## HfBrN (Pmmn): finding the pressure that gives the wanted volume per atom

The question here is which pressure gives HfBrN (Pmmn) a volume per atom of 19.182 Å³, within 0.100 Å³. I calculated it with PBE+D3(BJ) in VASP. I have 0, 2, 4, 6 and 8 GPa to choose from when setting up runs, and nothing in between.

Starting at 0 GPa, I get 20.959 Å³.

The result so far is too high. Since pressure lowers the volume per atom, I moved to 4 GPa, which gives 19.195 Å³.

This meets the target of 19.182 Å³ within the tolerance, and I stopped after two runs.